For AgF (rock salt), the Fermi velocity depends on the biaxial strain in the (001) plane. The aim is to find the setting that gives 2.06 ×10⁵ m/s within a tolerance of 0.01 ×10⁵ m/s, and WC calculations in Quantum ESPRESSO 7.5 are used for this. The geometries were taken from an earlier relaxation carried out with PBE. The settings at which a calculation may be performed are restricted to 0, +0.75, +1.5 and +2.25 %.

A first run is made at +1.5 %, and a value of 2.15 ×10⁵ m/s is obtained. A value above the target is obtained, and a second point is needed to see the trend. At +0.75 %, the result is 2.08 ×10⁵ m/s. As the previous step was correct in direction but short of the target, the next run is made at 0 %, giving 2.06 ×10⁵ m/s. The required value, 2.06 ×10⁵ m/s, is reproduced within the tolerance, and the search is concluded.